This search runs through 11 crystals that contain tin one at a time, calculating the maximum zone-centre phonon frequency without LO shift with MACE-MPA-0+D3(BJ) in MACE, until one gives 302.82 cm⁻¹ within 20.00 cm⁻¹.

Earlier calculations give the bulk modulus of each candidate:

\begin{tabular}{lrr}
\hline
candidate & structure & bulk modulus (GPa) \\
\hline
Ge3SnO7 & C2 & 112 \\
GeSnBi4Se8 & Cm & 43 \\
Sr2ZrSnO6 & Amm2 & 143 \\
Sc2ZnSnO6 & P-6m2 & 152 \\
ZnCdSn2O6 & R3 & 143 \\
Si2GeSnO8 & Pmmm & 235 \\
Mg4TiSnO8 & P2/m & 149 \\
Sn3Se4S2 & P3m1 & 31 \\
Si2GeSnO8 & P2/m & 244 \\
ZrSn3S8 & P2/m & 46 \\
ZnSnSbP & I2\_12\_12\_1 & 63 \\
\hline
\end{tabular}

The choice of the next candidate follows a trend from earlier results for crystals that contain tin: where the bulk modulus is higher, the maximum zone-centre phonon frequency without LO shift is mostly higher as well.

The search starts with ZnCdSn2O6, which gives 602.65 cm⁻¹. Since the value is above the target, the search moves to a lower bulk modulus. ZnSnSbP, at 63 GPa, yields 309.89 cm⁻¹. The crystal meets the criterion, so no further candidate is needed. Total: two runs.